Shear modulus screening across crystals that contain tin

The aim is to find, among 11 crystals that contain tin, one with a shear modulus of 18.43 GPa (tolerance 4.00 GPa). Each candidate is calculated in turn with MACE-MPA-0 in MACE 0.3.16. Earlier calculations give the following formation energies for the candidates:

```
candidate   structure  formation energy (eV/atom)
SiGe2SnO8        Cmmm                      -1.989
Ca2TiSnO6      P4/mmm                      -2.722
Sn6SeS5         P-3m1                      -0.407
MgZn2SnO4          Pm                      -1.692
HfSn3Te8         R-3m                      -0.323
VWSn2S8          C2/m                      -0.503
GaIn10Sn           C2                       0.016
TiSiSn2O8         P-1                      -2.335
SiSn6O8         F-43m                      -1.735
NaTiSnBiO6         R3                      -2.122
SrZr2SnO6        Pmm2                      -2.969
```

Earlier results for crystals that contain tin show that those with a higher formation energy mostly have a lower shear modulus. That guides the choice here.

Starting with SrZr2SnO6, the shear modulus comes out as 50.42 GPa. Too high, so next a crystal with a higher formation energy: NaTiSnBiO6 (-2.122 eV/atom), which gives 65.97 GPa. The rule of thumb fails for NaTiSnBiO6: its result is further from the target, so formation energy is not all that counts. Since the value is too high, a higher formation energy is needed. VWSn2S8, with -0.503 eV/atom, gives 24.15 GPa. From a straight-line estimate the target should lie at a formation energy of about -0.282 eV/atom. Next is HfSn3Te8 (-0.323 eV/atom), giving 10.65 GPa. Linear estimate from the last two points: formation energy about -0.427 eV/atom. Nearest candidate left: Sn6SeS5 at -0.407 eV/atom. Result: 20.47 GPa. Within tolerance: Sn6SeS5 gives 20.47 GPa. Total: five runs.